Calculations with LDA in GPAW are used to determine the pressure at which AlBAsN (P-6m2) has a volume per atom of 13.70 Å³, within 0.08 Å³. Because the runs were restricted to 0, 1.5, 3 and 4.5 GPa, intermediate settings are not considered here.

The search begins at 0 GPa, where the result is 14.83 Å³. Given that pressure lowers the volume per atom, and that the present value is too high, the setting 1.5 GPa follows. Its result is 14.17 Å³. From a straight line through the latest two points, the target is expected at about 2.6 GPa. The next run therefore uses 3 GPa, the closest available setting, and yields 13.70 Å³. The result is close enough to the target value of 13.70 Å³, so the search ends after three runs.

The runs described above are listed below in the order in which they were carried out.

```
pressure (GPa)  volume per atom (Å³)
0                              14.83
1.5                            14.17
3                              13.70
```